# Which of the crystals of three elements has the wanted shear modulus?

We search 14 crystals of three elements for a shear modulus of 68.1 GPa, within 4.0 GPa, using SevenNet-0 calculations in SevenNet, one candidate after another.

Before starting, look at the mean nearest-neighbour distance of the candidates, which earlier calculations provide:

```
candidate                  mean nearest-neighbour distance (Å)
Ca6ZrO8 (Fm-3m)                                           2.28
HfMo3N4 (P-3m1)                                           2.20
Si7GeC8 (P3m1)                                            1.90
CoNi2Sn6 (I4/mmm)                                         2.70
SrCa6Ge (P4/mmm)                                          3.53
Re2MoO9 (Cmmm)                                            1.90
Ta3Nb2C5 (C2/m)                                           2.23
NbGaO4 (P2/c)                                             1.94
HfTaO4 (P4/mmm)                                           2.18
RbHgF3 (cubic perovskite)                                 2.51
YAlO3 (Imma)                                              1.98
SnC3O8 (C2)                                               1.43
Li3SbO4 (I4/mmm)                                          2.03
NbCo4Mo (F-43m)                                           2.50
```

The choice is guided by earlier results for crystals of three elements, where a lower shear modulus is mostly found together with a larger mean nearest-neighbour distance.

We start with CoNi2Sn6. Its shear modulus comes out as 19.9 GPa.

That is too low, so the next candidate should have a smaller mean nearest-neighbour distance: Li3SbO4, with 2.03 Å. It gives 69.2 GPa.

That is within the tolerance, so this crystal is the answer, found after two runs.